The mean nearest-neighbour distance of 12 crystals of three elements is computed candidate by candidate at the vdW-DF-C09 level in SIESTA until a value of 2.8509 Å within 0.0400 Å is obtained.

The candidates are listed below together with their known mean atomic masses.

```
candidate,mean atomic mass (u)
CrCdO2 (P4/mmm),49
LiH2N (P-42_1m),6
Cd3Sn5Se8 (Fmm2),98
ZrWMo (Imma),124
Sn2SeS3 (P3m1),69
KTaO3 (R3m),54
Ni3Pt3Pb2 (P-4m2),147
Mg2SiO4 (spinel),20
Ni3Pt3Sn2 (P-4m2),125
Ga2Ge2S5 (P-3m1),49
InAu2Pd (P4/mmm),154
KMgF3 (cubic perovskite),24
```

For crystals of three elements, it is known from earlier results that the mean nearest-neighbour distance is mostly larger where the mean atomic mass is higher. This relation is applied when candidates are chosen. The first candidate, Ga2Ge2S5, yields a mean nearest-neighbour distance of 2.5315 Å. A higher mean atomic mass is sought next because the value is too low, and Cd3Sn5Se8, with a mean atomic mass of 98 u, gives 2.7944 Å. A straight line through the last two results places the target at a mean atomic mass of about 109 u. Of the remaining candidates, ZrWMo (124 u) lies closest and gives 2.8252 Å. The target of 2.8509 Å is thus met by this crystal, and no further candidates were examined.